I search for the pressure that brings the volume per atom of CaZr2PbO6 (Amm2) to 12.4 Å³ ± 0.1 Å³, calculating with PBEsol in Quantum ESPRESSO. I can run calculations only at the following settings: 0, 4, 8 and 16 GPa.

The first run, at 0 GPa, gives 13.7 Å³. So far the result is too high. Because pressure lowers the volume per atom, the next run used 8 GPa. It gives 13.0 Å³. From a straight line through the last two points, the target lies at roughly 14.9 GPa. I use 16 GPa and get 12.4 Å³. The value is close enough to 12.4 Å³, so I end the search after three runs.